At what pressure does the density of states near the Fermi level of Co2PdRuGe2 (P-6m2) reach 1.172 states/eV per atom within 0.030 states/eV per atom? Runs with PBEsol in GPAW 26.7.0 settle this. Before these calculations, the geometries were relaxed with PBE. Calculations are available only at 0, 5, 10 and 20 GPa, so the answer must be chosen from these settings.

At 0 GPa, the starting point, the result is 1.314 states/eV per atom.

A value above the target at the extreme first setting leaves only the settings on one side. Of these, 10 GPa comes next and yields 1.065 states/eV per atom.

From a linear estimate based on the last two runs, the target should lie near 5.7 GPa. The run at 5 GPa, the nearest available setting, gives 1.189 states/eV per atom.

This meets the target of 1.172 states/eV per atom within the tolerance, and no further runs are needed.